Search for a target maximum zone-centre phonon frequency without LO shift among crystals of space group P6/mmm

Which of 12 crystals of space group P6/mmm has a maximum zone-centre phonon frequency without LO shift of 681.25 cm⁻¹, within 20.00 cm⁻¹? The maximum zone-centre phonon frequency without LO shift is calculated with PBEsol in VASP, one candidate at a time. The mean nearest-neighbour distance of each candidate, known from earlier calculations, is listed below.

| candidate | mean nearest-neighbour distance (Å) |
|---|---|
| SrGa2 | 2.792 |
| CaPt5 | 2.730 |
| ZrCo3B2 | 2.166 |
| ThNi2 | 2.558 |
| RbLi4La | 3.270 |
| NbGa2 | 2.627 |
| CrB2 | 1.889 |
| NbB2 | 2.001 |
| LaSi2 | 2.647 |
| NbAl2 | 2.647 |
| YPb2 | 3.217 |
| ScFe3B2 | 2.179 |

Since earlier results for crystals of space group P6/mmm mostly pair a larger mean nearest-neighbour distance with a lower maximum zone-centre phonon frequency without LO shift, the candidates are chosen accordingly.

1. The first candidate is YPb2, with a maximum zone-centre phonon frequency without LO shift of 97.04 cm⁻¹.
2. This is too low, so a crystal with a smaller mean nearest-neighbour distance is next: ScFe3B2, with a mean nearest-neighbour distance of 2.179 Å. It gives 691.37 cm⁻¹.

The crystal matches the target value 681.25 cm⁻¹ within the tolerance, which ends the search.